Among 8 crystals that contain aluminium, one with a band gap of 3.60 eV is wanted, to within 0.20 eV. The band gap is obtained for each candidate in turn with DD-PBE0, using VASP 6.6.1. The geometries were taken from an earlier relaxation with HSE06. For every candidate, the mean atomic mass is known in advance:

| candidate | structure | mean atomic mass (u) |
|---|---|---|
| AlCuO2 | R-3m | 30.6 |
| ZnAlNO | Pmc2_1 | 30.6 |
| AlCdAgTe3 | Cm | 105.0 |
| Y3Sc2AlN6 | C2/m | 39.0 |
| AlHgNO | Pmma | 64.4 |
| LaAlO3 | R-3c | 42.8 |
| NbAlO4 | C2/m | 30.6 |
| ScAlO3 | R-3c | 24.0 |

Among crystals that contain aluminium, a higher mean atomic mass has mostly gone with a smaller band gap in earlier results, and the choice of candidates is guided by this.

The first calculation, for NbAlO4, yields 6.05 eV.

This is too high, so the next candidate has a higher mean atomic mass: LaAlO3, with 42.8 u. It gives 5.88 eV.

Since the result exceeds the target, AlHgNO is chosen next for its higher mean atomic mass of 64.4 u. Its value is 3.64 eV.

This crystal matches the target within the tolerance and is the one sought.